### Identifying, among crystals of three elements, a crystal with a specified minimum direct gap

The aim here is to identify, among 13 crystals of three elements, a crystal whose minimum direct gap equals 0.74 eV within 0.10 eV. Candidates are calculated one after another with PBEsol+D3(BJ) in Quantum ESPRESSO 7.5.

For each candidate, the mean nearest-neighbour distance has been determined in earlier calculations. These values are collected below.

| candidate | mean nearest-neighbour distance (Å) |
|---|---|
| GaAlAs2 (P-4m2) | 2.43 |
| LaAlO3 (R-3c) | 2.01 |
| Mg3ZnO4 (Pm-3m) | 2.10 |
| Na3ClO (Pm-3m) | 2.39 |
| AlBN2 (P-6m2) | 1.65 |
| GaAlP2 (P-4m2) | 2.34 |
| GaAlSb2 (P-4m2) | 2.63 |
| Cd4Te3Se (Pmm2) | 2.70 |
| InCuO2 (R-3m) | 1.90 |
| ZnCdSe2 (P-4m2) | 2.47 |
| GaAlN2 (P-4m2) | 1.90 |
| KSbF6 (P4_2/mcm) | 1.99 |
| CaLiH3 (cubic perovskite) | 1.90 |

Previous results for crystals of three elements indicate that the minimum direct gap is mostly smaller where the mean nearest-neighbour distance is larger. This relation informs the selection.

The search begins with Mg3ZnO4, whose minimum direct gap is calculated to be 3.62 eV. To lower the result, the search moves to a larger mean nearest-neighbour distance, selecting Cd4Te3Se (2.70 Å). The value obtained is 0.52 eV. A straight line through the preceding two results meets the target at a mean nearest-neighbour distance of approximately 2.66 Å. The candidate closest to this is GaAlSb2, with 2.63 Å, and it yields 0.63 eV. Drawing a straight line through the two most recent results, the target corresponds to a mean nearest-neighbour distance of approximately 2.56 Å. The closest remaining candidate is ZnCdSe2, at 2.47 Å, which gives 0.80 eV. With this value, the crystal meets the target of 0.74 eV and the search is complete after four runs.